The aim is to find, among 11 crystals that contain zirconium, one with a formation energy of -0.913 eV/atom, within a tolerance of 0.090 eV/atom. The calculations use PBEsol in VASP 6.6.1 and are done one candidate at a time. We already have the mean nearest-neighbour distance of every candidate from earlier calculations. These values are:

```json
[
  {"candidate": "ZrHfAsC", "structure": "P3m1", "mean nearest-neighbour distance (Å)": 2.42},
  {"candidate": "Zr2TaNbC2N2", "structure": "Pm", "mean nearest-neighbour distance (Å)": 2.22},
  {"candidate": "ZrHfMo2Si2", "structure": "Pmc2_1", "mean nearest-neighbour distance (Å)": 2.57},
  {"candidate": "BaZrHfPbO6", "structure": "Pmmm", "mean nearest-neighbour distance (Å)": 2.24},
  {"candidate": "ZrV2B6", "structure": "R-3m", "mean nearest-neighbour distance (Å)": 1.95},
  {"candidate": "ZrHfSi2", "structure": "P2_1/m", "mean nearest-neighbour distance (Å)": 2.58},
  {"candidate": "ZrGe3O8", "structure": "P2/m", "mean nearest-neighbour distance (Å)": 1.92},
  {"candidate": "Sr2ZrHfO6", "structure": "I4/m", "mean nearest-neighbour distance (Å)": 2.17},
  {"candidate": "Zr2Hf2NbN5", "structure": "Cm", "mean nearest-neighbour distance (Å)": 2.22},
  {"candidate": "ZrSi2O6", "structure": "C222", "mean nearest-neighbour distance (Å)": 1.66},
  {"candidate": "ZrPb3", "structure": "I4/mmm", "mean nearest-neighbour distance (Å)": 3.15}
]
```

The choice is guided by what earlier results show for crystals that contain zirconium: where the mean nearest-neighbour distance is larger, the formation energy is mostly higher as well.

The first candidate is Zr2Hf2NbN5, whose formation energy comes out at -1.838 eV/atom.

The value lies below the target. The next candidate, ZrHfMo2Si2, has a larger mean nearest-neighbour distance of 2.57 Å and yields -0.764 eV/atom.

The value is too high, which points to a smaller mean nearest-neighbour distance. The next choice, ZrHfAsC at 2.42 Å, yields -0.879 eV/atom.

This is the crystal we were looking for, and the search ends here.